To find the biaxial strain in the (001) plane that gives Ba2HfTiO6 (P4/mmm) a density of 7.42 g/cm³ within 0.01 g/cm³, I ran a series of LDA calculations with VASP. Only a fixed set of settings could be run, namely -0.5, 0, +0.5 and +1 %.

The starting point was 0 %, where the value came out as 7.52 g/cm³. It is known that stretching a crystal usually lowers its density. Because the current value was too high, this pointed to +1 % as the next setting, and the run there gave 7.42 g/cm³. This is within the tolerance, so the search ended there after two runs.